The density of 13 crystals of space group Pmmm is calculated one candidate at a time, with PBE in VASP, until one comes within 0.3 g/cm³ of 9.2 g/cm³.

Known values of the mean atomic mass for all candidates are given in the table.

```
candidate  mean atomic mass (u)
HfSiGe2O8                 39.99
Ta2AlCu                  113.11
TaNbRu2                  119.00
MnPd2Ru                   92.21
CoAgW2                   133.62
Hf2VWSi4                  88.01
YScGaN3                   40.93
W3TeO12                   54.44
CsCdIF2                   82.04
Sc6AlInN8                 32.72
HfIr2WO8                  72.90
Zr2SiGe                   70.79
ZrTiH2                    35.28
```

For crystals of space group Pmmm, a higher mean atomic mass has in earlier results usually been accompanied by a higher density. The next candidate was selected accordingly.

The first candidate is CoAgW2, with a calculated density of 14.9 g/cm³. The result lies above the target, so CsCdIF2, whose mean atomic mass is lower at 82.04 u, is calculated next. It yields 4.9 g/cm³. By a straight line through the last two points, the target corresponds to a mean atomic mass of about 104.22 u. Ta2AlCu, with 113.11 u, is the closest of the remaining crystals and gives 11.7 g/cm³. From the last two results, a linear estimate gives a mean atomic mass of roughly 101.69 u. The nearest remaining candidate, MnPd2Ru, has 92.21 u and gives 10.5 g/cm³. Since the result is too high, Hf2VWSi4 is chosen next for its lower mean atomic mass of 88.01 u. Its calculated value is 9.4 g/cm³. Its value lies within the tolerance, and it is thus the crystal sought.